To locate the biaxial strain in the (001) plane giving a mean nearest-neighbour distance of 2.207 Å (within 0.002 Å) for TaWC2 (Pmm2), a series of r2SCAN calculations was run in VASP 6.6.1. The grid of settings comprised -1, 0, +1 and +2 % only.

The initial setting was 0 %, giving 2.216 Å. The value obtained so far was too high. Since stretching a crystal usually moves its atoms apart, the next run used -1 %, which gave 2.206 Å. This agreed with the target of 2.207 Å within the tolerance, and no more runs were needed after two runs. Interpolation between the runs placed exactly 2.207 Å at about -0.90 %.